I want the volume per atom of PdPt5SiGe2 (Amm2) to come to 15.07 Å³, within 0.01 Å³, and I search for the biaxial strain in the (001) plane that achieves this with PBEsol calculations in VASP. Runs are available at 0, +0.8, +1.6 and +2.4 % and at no other setting.

The first calculation is at 0 %. It gives 14.83 Å³.

With the value too low, I look at what we know: stretching a crystal usually gives it more volume. This points me to +0.8 %, and that run gives 14.90 Å³.

The linear estimate from the last two runs is about +2.74 %. I use +2.4 %, the nearest available setting, which gives 15.07 Å³.

The result lies within the tolerance, so I am done after three runs.